# A crystal with a chosen formation energy among crystals of space group I4mm

Aim: find which of 12 crystals of space group I4mm has a formation energy of -2.7278 eV/atom, within 0.0800 eV/atom. The formation energy is calculated with r2SCAN in VASP, one candidate at a time.

For each candidate, earlier calculations provide the mean nearest-neighbour distance. These values are listed below.

| candidate | mean nearest-neighbour distance (Å) |
|---|---|
| Hg2IBr | 2.6338 |
| Ba2Ca2BiSbS | 3.0298 |
| MgPb2Te2Se | 2.9471 |
| Na6PbO5 | 2.2386 |
| Mg2SnSe2S | 2.6427 |
| ZrWO5 | 1.8731 |
| TiWO5 | 1.8493 |
| Ba2Pd4Bi3As | 2.8322 |
| Sr3HfTiO7 | 2.1331 |
| SrPd2BiP | 2.6743 |
| Nb3MoCN2 | 2.1386 |
| Rb2KAsCl5F | 2.5973 |

The choice uses a trend seen before in crystals of space group I4mm. Crystals of this kind with a larger mean nearest-neighbour distance mostly have a higher formation energy. The first candidate, SrPd2BiP, gives -0.7031 eV/atom. Above the target. Next candidate: ZrWO5, with a smaller mean nearest-neighbour distance of 1.8731 Å. Result: -2.7399 eV/atom. It meets the target of -2.7278 eV/atom within the tolerance. The search stops after two runs.